## Finding the biaxial strain in the (0001) plane at which W3Mo5N8 (P-6m2) reaches a target volume per atom

We seek the biaxial strain in the (0001) plane at which the volume per atom of W3Mo5N8 (P-6m2) reaches 10.042 Å³ within 0.020 Å³, using calculations with r2SCAN in VASP. Computations were restricted to -2.25, -1.5, -0.75 and 0 %.

We start at 0 %, which gives 10.085 Å³. The result is too high. It is known that stretching a crystal usually gives it more volume, which points to -1.5 %. The run at -1.5 % gives 9.870 Å³. Since the target falls between the results at -1.5 % and 0 %, we run at -0.75 %, which lies between them, and obtain 9.977 Å³. Between the neighbouring settings -0.75 % and 0 % the result passes the target of 10.042 Å³, yet neither run is within tolerance. The nearest result is 10.085 Å³, from 0 %. Interpolating linearly gives about -0.30 % for the target.